### Searching crystals that contain scandium for a chosen band gap

Which of 12 crystals that contain scandium has a band gap of 4.289 eV, within 0.300 eV? The band gap is calculated for one candidate at a time with HSE06 in the unnamed code. Before these calculations, the structures had been relaxed with r2SCAN, which is a different method.

For every candidate, the mean atomic mass is already known. It is listed in the table below.

| candidate | mean atomic mass (u) |
|---|---|
| ScTa3O9 (Pnma) | 56 |
| ScAuC (P6_3mc) | 85 |
| Sc2TaVO8 (I-4) | 37 |
| KScZr2O6 (P4/mmm) | 36 |
| Sc2N (I4_1/amd) | 35 |
| ScZnAlO4 (Imma) | 29 |
| Sc2Ge2O7 (C2/m) | 32 |
| ScBiO3 (I4/mcm) | 60 |
| Mg2Sc6O (Fm-3m) | 37 |
| Sc2Si2O7 (C2/m) | 23 |
| Sc2BiP (P6_3/mmc) | 82 |
| Sc3S2 (R-3m) | 40 |

Earlier results for crystals that contain scandium show that those with a higher mean atomic mass mostly have a smaller band gap. This rule guides the choice of the next candidate.

The first candidate is Sc2Ge2O7. Its band gap comes out as 6.335 eV. The value exceeds the target, so a crystal with a higher mean atomic mass comes next. For ScTa3O9, with 56 u, the result is 4.222 eV. This crystal meets the target of 4.289 eV within the tolerance. The search ends here, after two runs.